**Looking through crystals of space group P2/m for the right formation energy**

Which of these 12 crystals of space group P2/m has a formation energy of -0.29 eV/atom, within 0.04 eV/atom? I calculated the formation energy one candidate at a time with rev-vdW-DF2 in VASP.

Here is the known mean atomic mass for every candidate:

| candidate | mean atomic mass (u) |
|---|---|
| Zr2TeSeS2 | 76 |
| ZrSnSe4 | 88 |
| TaPt2SnTe8 | 143 |
| TiMoCl4 | 48 |
| HfTaSe4 | 113 |
| HfWTe4 | 145 |
| ZrTiSe4 | 76 |
| TaReW2S8 | 83 |
| NiPtO4 | 53 |
| ScSbTeSe2 | 90 |
| CoAgTe4 | 113 |
| VCrTe4 | 102 |

The choice leans on earlier results for crystals of space group P2/m, where a higher mean atomic mass has mostly meant a higher formation energy. The first run is for NiPtO4: -0.71 eV/atom. That's too low, so next is a crystal with a higher mean atomic mass: TaReW2S8, at 83 u. It gives -0.72 eV/atom. With TaReW2S8, the result moved off target despite its mean atomic mass. The search goes on. Since the result is below the target, a crystal with a higher mean atomic mass is chosen next. This is HfTaSe4, whose mean atomic mass is 113 u, and its result is -1.05 eV/atom. Against the rule of thumb, HfTaSe4 moved away from the target. Mean atomic mass is a guide, not the whole story. Since the value is too low, we try HfWTe4, which has a higher mean atomic mass (145 u). It gives -0.30 eV/atom. That is the one. Finished after four runs.